Using SIESTA and PBEsol, we search for the biaxial strain in the (001) plane at which WO3 (P4/ncc) reaches a volume per atom of 13.204 Å³ within 0.050 Å³. Calculations are available only at the following settings: -2, -1, 0, +1 and +2 %.

To start, we try +2 %, which gives 13.883 Å³. The value so far is too high. Because stretching a crystal usually gives it more volume, the next setting should lie on the side this indicates, so we try +1 %. It gives 13.624 Å³. A straight line through the last two runs reaches the target at about -0.6 %. The nearest available setting is -1 %, which gives 13.183 Å³. Since this result is within the tolerance of the target, no further run is needed.